### Tuning the ionisation energy of BiSbTe3 (single layer) through the biaxial strain in its plane

The task is to find the biaxial strain in its plane at which BiSbTe3 (single layer) has an ionisation energy of 5.083 eV. A deviation of 0.006 eV is allowed. Each run uses PBEsol in GPAW 26.7.0. The calculations can be done only at -1, -0.5, 0, +0.5 and +1 %.

We start at -0.5 %. The result is 5.125 eV.

Too high so far. A single run cannot show the direction. We therefore try 0 %, which gives 5.152 eV.

Draw a straight line through the last two results. It meets the target near -1.28 %. The closest setting we can use is -1 %, which gives 5.082 eV.

The result agrees with 5.083 eV within the tolerance. The search ends after three runs.

The table below lists all runs described above, in the order in which they were made.

| strain (%) | ionisation energy (eV) |
|---|---|
| -0.5 | 5.125 |
| 0 | 5.152 |
| -1 | 5.082 |